# Crystals that contain platinum: selection by density of states near the Fermi level

The aim was to find which of 13 crystals that contain platinum had a density of states near the Fermi level of 0.267 states/eV per atom, within 0.020 states/eV per atom. The density of states near the Fermi level was calculated with HSE06 in the unnamed code for one candidate at a time.

The table below gives the mean nearest-neighbour distance of every candidate, as known from previous calculations.

| candidate | structure | mean nearest-neighbour distance (Å) |
|---|---|---|
| PtPb2 | fluorite | 2.917 |
| ZrPtGe2 | P4/nmm | 2.695 |
| Pt2Rh | I4/mmm | 2.704 |
| PdPtSi | half-Heusler | 2.457 |
| Pd5PtC2 | C2 | 2.040 |
| NbAl5Pt2 | I4/mmm | 2.584 |
| PtRu3 | Cu3Au type | 2.682 |
| TiPtSiGe | Pmn2_1 | 2.517 |
| CoPtSiGe | Pmn2_1 | 2.333 |
| MnCoPtGe | F-43m | 2.629 |
| CdPt3 | Cu3Au type | 2.828 |
| Nb2PtSi2 | Immm | 2.472 |
| Cu2Pt | Cmcm | 2.614 |

The choice of candidates was guided by earlier results for crystals that contain platinum, in which the density of states near the Fermi level was mostly higher where the mean nearest-neighbour distance was larger. The first candidate was PtPb2, whose density of states near the Fermi level came out as 0.403 states/eV per atom. To lower the result, a candidate with a smaller mean nearest-neighbour distance was selected, namely CdPt3 (2.828 Å). It gave 0.776 states/eV per atom. The value for CdPt3 departed from the target rather than approaching it, indicating that factors other than the mean nearest-neighbour distance were involved. Being too high, the result led to the choice of Nb2PtSi2, a crystal with a smaller mean nearest-neighbour distance of 2.472 Å, which yielded 0.274 states/eV per atom. This crystal matched the target of 0.267 states/eV per atom, and the search ended after three runs.